Calculations with PBEsol in Quantum ESPRESSO determine the pressure at which Ba2ZrTiO6 (P4/mmm) has a change in volume per atom of −4.23 %, to within 0.20 %. Runs are available only at 2, 4, 6 and 8 GPa.

Run 1 at 6 GPa yields −3.24 %.

The value is too high, and one run does not show the direction. A second run at 2 GPa gives −1.14 %.

From a straight line through the two latest results, the target is expected near 7.9 GPa. At 8 GPa, the nearest setting available, the result is −4.20 %.

The result lies within tolerance. Total: three runs.

Runs, in order of execution:

| pressure (GPa) | change in volume (%) |
|---|---|
| 6 | −3.24 |
| 2 | −1.14 |
| 8 | −4.20 |